Calculations with PBEsol in VASP 6.6.1 are used to find the biaxial strain in the (0001) plane that brings the density of ZnNiSn2 (P-3m1) to 8.13 g/cm³, within 0.02 g/cm³. Calculations can be done at -3, -2, -1 and 0 % and at no other setting.

Starting at -3 %, the result is 8.34 g/cm³. It is known that stretching a crystal usually lowers its density. With the current value too high, the search continues at -2 %, which yields 8.24 g/cm³. The last two runs, joined by a straight line, point to about -0.9 %. At -1 %, the nearest setting available, the result is 8.14 g/cm³. This is within the tolerance, and the search ends.